### Finding the strain along [010] under uniaxial stress at which W3MoSe8 (Pmm2) reaches a target band gap

The band gap of W3MoSe8 (Pmm2) should come to 1.24 eV, within 0.01 eV. Calculations in GPAW 26.7.0 with HSE06@PBE show at which strain along [010] under uniaxial stress this happens. Structure relaxation precedes these calculations and uses PBE+D3(BJ). Runs are possible only at 0, +1.2, +2.4 and +3.6 %.

Starting at +3.6 %, the calculation returns 1.43 eV. The first run sits at an end of the available range, and its value is too high. This leaves settings on one side only. The next run uses +1.2 % and gives 1.30 eV.

A straight line through the last two results puts the target at roughly +0.1 %. At 0 %, the nearest setting available, the value is 1.24 eV. The result is close enough to the target of 1.24 eV. The search stops here.

Here are the runs, listed in the order in which they were carried out.

```
strain (%)	band gap (eV)
3.6	1.43
1.2	1.30
0	1.24
```